Selecting from films that contain hafnium by work function

The task is to find, among 14 films that contain hafnium, one whose work function is 3.424 eV to within 0.050 eV. Each candidate is calculated in turn with PBEsol in GPAW 26.7.0.

The table below lists the mean nearest-neighbour distance of each candidate, taken from earlier calculations.

```
candidate         crystal structure                     film  mean nearest-neighbour distance (Å)
HfTiGe2(010)                   Amm2                    3.8 Å                                2.664
ZrHfC2(11-20)                  R-3m                    6.6 Å                                2.164
HfTa2Si4Ge2(001)                  –  13 Å, Si at the surface                                2.610
HfTi2(11-20)                  P-6m2                    9.3 Å                                2.738
HfCo(110)                 CsCl type                   11.0 Å                                2.613
ZrHfSi2(100)                 Pmn2_1                    3.8 Å                                2.558
HfRu(110)                 CsCl type                    9.1 Å                                2.709
HfC(11-20)                   P6_3mc                    7.6 Å                                2.173
Hf3Ge2(100)                  P4/mbm                   10.7 Å                                2.688
Hf2TaC3(001)                 I4/mmm                   13.6 Å                                2.208
HfTaNbC3(010)                  Imm2                    4.5 Å                                2.159
HfSi(100)                      Pnma                    6.8 Å                                2.526
Hf2NbN3(001)                   Immm                    9.5 Å                                2.168
HfTaO4(101)                  P4/mmm                    8.6 Å                                2.110
```

Earlier results for films that contain hafnium show that those with a larger mean nearest-neighbour distance mostly have a larger work function. We use this to guide the choice.

We start with HfTaO4(101). Its work function is 3.341 eV.

Since we are below the target, we move to a larger mean nearest-neighbour distance. The candidate is HfTaNbC3(010) (2.159 Å), and it gives 3.298 eV.

This is a reminder that mean nearest-neighbour distance is only a guide. The result for HfTaNbC3(010) went the wrong way, and the search goes on. Since we are below the target, we move to a larger mean nearest-neighbour distance. The candidate is Hf2TaC3(001) (2.208 Å), and it gives 3.425 eV.

This crystal meets the target of 3.424 eV within the tolerance, so it is the one we were looking for. The search took three runs.